In this example we search for a value of the biaxial strain in the (010) plane. At that value, the strain normal to the plane of Si2GeSnO8 (Imm2) should be 0.32 %, give or take 0.07 %. We use PBEsol in the unnamed code for every run. Only the following settings can be chosen for a run: -2, -1, +1 and +2 %.

The first run is at +1 %. It gives -0.32 %. The current value is too low. Here the physics helps, since a crystal that is stretched in a plane usually gets thinner across it. The next setting is therefore -2 %. It gives 0.69 %. Let us use a straight line through the last two results. It suggests about -0.9 %. The closest setting we can run is -1 %. The result there is 0.34 %. The result is close enough to the target of 0.32 %. We can stop the search now.